**The biaxial strain in the (001) plane that gives SnPbTeSe (P4/mmm) a chosen volume per atom**

For SnPbTeSe (P4/mmm), the volume per atom depends on biaxial strain in the (001) plane. The aim is a value of 29.0 Å³, within 0.1 Å³. The calculations are done with revTPSS in VASP. The settings at which a calculation may be performed are restricted to -3, -2, -1 and 0 %.

Start at 0 %. The result is 30.7 Å³. So far the result was too high. It is known that stretching a crystal usually gives it more volume. That pointed to -2 % as the next setting. The run gave 29.5 Å³. A straight line through the last two runs reaches the target at about -2.8 %. The nearest available setting is -3 %. It gives 29.0 Å³. The value is close enough to the target. No further runs are needed.

All runs are collected in the table below. The order is the order of calculation.

| strain (%) | volume per atom (Å³) |
|---|---|
| 0 | 30.7 |
| -2 | 29.5 |
| -3 | 29.0 |